The aim is to find, among 8 crystals of two elements, a crystal with a net spin moment per atom of 1.291 μB, allowing 0.040 μB. Calculations with HLE17 in VASP 6.6.1 are done for one candidate after another. The structures used here had previously been relaxed with PBEsol. Each candidate's density of states near the Fermi level is known from earlier calculations. These values are shown below.

```json
[
  {"candidate": "Al3Fe4", "structure": "I4/mmm", "DOS within 0.2 eV of the Fermi level (states/eV per atom)": 0.4},
  {"candidate": "AlCo3", "structure": "Cu3Au type", "DOS within 0.2 eV of the Fermi level (states/eV per atom)": 0.6},
  {"candidate": "Co8Pt", "structure": "I4/mmm", "DOS within 0.2 eV of the Fermi level (states/eV per atom)": 0.8},
  {"candidate": "Mn3B4", "structure": "Immm", "DOS within 0.2 eV of the Fermi level (states/eV per atom)": 0.3},
  {"candidate": "Al3Co4", "structure": "I4/mmm", "DOS within 0.2 eV of the Fermi level (states/eV per atom)": 0.6},
  {"candidate": "Fe3N", "structure": "P-6m2", "DOS within 0.2 eV of the Fermi level (states/eV per atom)": 1.0},
  {"candidate": "VO2", "structure": "rutile", "DOS within 0.2 eV of the Fermi level (states/eV per atom)": 0.4},
  {"candidate": "Mn3Ga4", "structure": "Immm", "DOS within 0.2 eV of the Fermi level (states/eV per atom)": 0.5}
]
```

For crystals of two elements, earlier results indicate that the net spin moment per atom is mostly larger where the density of states near the Fermi level is higher. This relation helps in choosing which candidate to try.

We begin with Mn3Ga4, for which the calculation gives 1.417 μB. Since the value is too high, we move to a crystal with a lower density of states near the Fermi level, namely Al3Fe4 at 0.4 states/eV per atom. Its result is 1.288 μB. That crystal meets the target within the tolerance, so the search concludes here, having taken two runs.